Finding the shear strain between [11-20] and [1-100] at which RbYO2 (R-3m) reaches a target band gap

Target: a band gap of 7.247 eV for RbYO2 (R-3m), within 0.007 eV. Setting to vary: shear strain between [11-20] and [1-100]. Each value is calculated with GLLB-SC in GPAW 26.7.0. The crystal structures were relaxed beforehand with PBEsol. The available settings are 0, +1.12, +2.25 and +3.38 %. No other values can be run.

First run: 0 %. Result: 7.326 eV.

The first run used the setting at one end of the range, and its value came out too high. Only settings on one side remain, so +2.25 % is next. It gives 7.262 eV.

Right direction, too short a step. Next run: +3.38 %. Result: 7.226 eV.

The search ends without a match. The target of 7.247 eV falls between the results for +2.25 % and +3.38 %. These are neighbouring settings, but both miss the tolerance. We report +2.25 %, which gives 7.262 eV. Linear interpolation puts the target near +2.7 %.

The table sums up the runs. The rows follow the order of calculation.

| strain (%) | band gap (eV) |
|---|---|
| 0 | 7.326 |
| 2.25 | 7.262 |
| 3.38 | 7.226 |